The aim here is to find the strain along [001] under uniaxial stress at which the volume per atom of TaNb4Ru5 (P2/m) equals 15.88 Å³ to within 0.01 Å³. The calculations use r2SCAN as implemented in VASP 6.6.1. Calculations are available only at 0, +0.8, +1.6 and +2.4 %.

The search starts at 0 %, where the result is 15.80 Å³. It is known that stretching a crystal usually gives it more volume. Given a result that is too low, the search continued with +0.8 %, which gave 15.84 Å³. A straight line through the last two runs reaches the target at about +1.60 %. The nearest available setting is +1.6 %, which gives 15.88 Å³. The value falls within the tolerance, which ends the search after three runs.